A change in volume per atom of −0.47 %, within 0.10 %, is wanted from one of 12 point defects in crystals that contain niobium. Calculations with MACE-MPA-0+D3(BJ) in MACE test the candidates one after another. The distance to the site's neighbours of every candidate is known from earlier calculations. The table lists them.

```
candidate   crystal structure                      defect  mean distance to neighbours (Å)
Li16Nb2N8O                R-3  Na-doped, cell of 27 atoms                           2.4223
TaNbO5                 Pmn2_1   N-doped, cell of 28 atoms                           2.0312
Ba3SrNb2O9              P-3m1  Ti-doped, cell of 30 atoms                           1.8452
TaNbN2                     Cm   W-doped, cell of 32 atoms                           2.1970
LiNbZnO4               P4_122  Ti-doped, cell of 28 atoms                           2.0046
NbNO                   P2_1/c                       25% C                           2.1283
NaNbO3                    R3c  Mo-doped, cell of 30 atoms                           1.8709
KNbCl6                   P2_1  Zr-doped, cell of 32 atoms                           2.4770
NbAlO4                   C2/m  As-doped, cell of 48 atoms                           2.4659
Li5NbO5                  C2/m  Zn-doped, cell of 33 atoms                           2.1055
LiNbO2               P6_3/mmc  Mo-doped, cell of 32 atoms                           2.1534
NbCuO3                   R-3c  Ti-doped, cell of 40 atoms                           1.9979
```

In point defects in crystals that contain niobium, a larger distance to the site's neighbours tends to come with a larger change in volume per atom. Earlier results show this, and it steers the next pick.

We start with Zr-doped KNbCl6, which gives 1.67 %. The value is too high. Next comes W-doped TaNbN2, whose distance to the site's neighbours is smaller, at 2.1970 Å. It gives −0.50 %. This is the crystal we looked for.